**Among crystals of space group R-3m that contain platinum, a crystal with a given Fermi velocity**

Among 10 crystals of space group R-3m that contain platinum, the aim is to find one with a Fermi velocity of 4.4 ×10⁵ m/s, within 0.2 ×10⁵ m/s, by calculating the Fermi velocity with r2SCAN in VASP for one candidate after another. All structures had first been relaxed with PBEsol.

The following table gives the known mean atomic mass of each candidate.

| candidate | mean atomic mass (u) |
|---|---|
| CaPtO2 | 67 |
| Pd3Pt | 129 |
| AgPt | 151 |
| CoPtO2 | 72 |
| CuPt | 129 |
| PdPt | 151 |
| CoNi2Pt | 93 |
| Co2PtRh | 104 |
| NiPt | 127 |
| PtGeO2 | 75 |

The choice is guided by earlier results for crystals of space group R-3m that contain platinum: in these, a higher mean atomic mass mostly comes with a higher Fermi velocity.

Calculated first, CoPtO2 gives 2.2 ×10⁵ m/s. Too low a result calls for a higher mean atomic mass, and CoNi2Pt, with 93 u, gives 3.5 ×10⁵ m/s. Linear estimation from the last two results suggests a mean atomic mass of about 108 u. Nearest among those left is Co2PtRh, with 104 u, which gives 3.7 ×10⁵ m/s. Since the result is too low, the next candidate has a higher mean atomic mass. This is NiPt, at 127 u, and it gives 5.4 ×10⁵ m/s. Taken together, the results so far and the rule guiding the search place the sought crystal at a mean atomic mass between 104 u and 127 u. None of the candidates not yet computed falls in that range, so the search closes after four runs without a match. The nearest value came from Co2PtRh, at 3.7 ×10⁵ m/s.